I look among 10 crystals that contain germanium for one with a band gap of 2.95 eV, within 0.20 eV. Each candidate is calculated separately with GLLB-SC in GPAW. I took crystal structures that had already been relaxed with PBEsol. For each candidate I already have the mean atomic mass, shown in the table below.

| candidate | structure | mean atomic mass (u) |
|---|---|---|
| Si7Ge8Sn | Pm | 56.02 |
| Sr3GeTe | P3m1 | 92.62 |
| MgTi2GeO6 | R3 | 28.87 |
| Si5GeN8 | R-3m | 23.22 |
| GeSnTeS | R3m | 87.75 |
| MgGeN2 | R-3m | 31.24 |
| GeSnC2 | Cm | 53.84 |
| Si3Ge2SnN8 | Pm | 32.88 |
| HfTiSiGeO8 | I-4m2 | 37.92 |
| SiGeSn2Se4S4 | C2 | 65.19 |

In earlier results for crystals that contain germanium, the mean atomic mass and the band gap mostly move in opposite directions: a higher mean atomic mass usually means a smaller band gap. I let this guide the search.

I begin the search with Si5GeN8 and obtain 4.40 eV. This is too high, so I take a crystal with a higher mean atomic mass next: GeSnC2, whose mean atomic mass is 53.84 u. It gives 2.74 eV. Since the value is too low, I move to HfTiSiGeO8, whose mean atomic mass is lower at 37.92 u. The result is 3.03 eV. It matches the target of 2.95 eV within the tolerance, so this is the crystal I was looking for.